Calculations with PBEsol in VASP 6.6.1, done one candidate at a time, are used to find which of 10 crystals that contain tin has a density of 6.438 g/cm³ within 0.100 g/cm³. The table lists the candidates with their known mean atomic masses.

| candidate | structure | mean atomic mass (u) |
|---|---|---|
| AgPd2Sn | F-43m | 109.9 |
| CaSn3 | Cu3Au type | 99.1 |
| Zn2SiSnO6 | R-3 | 37.4 |
| TiSnS4 | Cmmm | 49.1 |
| BeSnAs2 | I-42d | 69.4 |
| MgSnO2 | P4/mmm | 43.8 |
| HgSnTeSe | Pmm2 | 131.5 |
| Sc3GeSn | Pm-3m | 65.2 |
| SnPb3Te4 | Pm-3m | 156.3 |
| SnPb3Se4 | P4/mmm | 132.0 |

In earlier results for crystals that contain tin, crystals whose mean atomic mass is higher mostly had a higher density. The search follows this rule within the family.

Starting with AgPd2Sn gives 11.114 g/cm³.

With the result too high, Zn2SiSnO6 is chosen for its lower mean atomic mass of 37.4 u. It returns 6.047 g/cm³.

From a linear estimate the target lies near a mean atomic mass of 43.0 u. Among the candidates left, MgSnO2 at 43.8 u is closest. It returns 5.435 g/cm³.

With MgSnO2, the result moves the wrong way, which shows that mean atomic mass alone does not decide the outcome. With the result too low, BeSnAs2 is chosen for its higher mean atomic mass of 69.4 u. It returns 5.245 g/cm³.

Contrary to the rule of thumb, BeSnAs2 lands further from the target. Other factors besides mean atomic mass play a part. Since the result falls short of the target, CaSn3 follows, its mean atomic mass being higher at 99.1 u. The result is 6.375 g/cm³.

This crystal matches the target of 6.438 g/cm³ and is the one that was looked for. The search ends after five runs.